Using CP2K 2026.2 with PBE+D3, candidates from 13 crystals of the CsCl type are calculated one by one until the density matches 2.5 g/cm³ within 0.2 g/cm³. Known in advance is the mean atomic mass of each candidate, as listed here:

| candidate | mean atomic mass (u) |
|---|---|
| RbAu | 141 |
| LaHg | 170 |
| SrHg | 144 |
| BaHg | 169 |
| SrMg | 56 |
| LiPb | 107 |
| InSn | 117 |
| MgAg | 66 |
| BaCd | 125 |
| InAu | 156 |
| LiHg | 104 |
| CaHg | 120 |
| CaCd | 76 |

The choice is guided by earlier results for crystals of the CsCl type, where a higher density is mostly found together with a higher mean atomic mass.

Starting with SrHg, the result is 7.7 g/cm³. Too high. A lower mean atomic mass is needed, so MgAg (66 u) is next, giving 5.9 g/cm³. Since the result is too high, we pick a crystal with a lower mean atomic mass, namely SrMg (56 u), and get 2.5 g/cm³. Since the result lies within the tolerance, the search is over and this crystal is the one sought.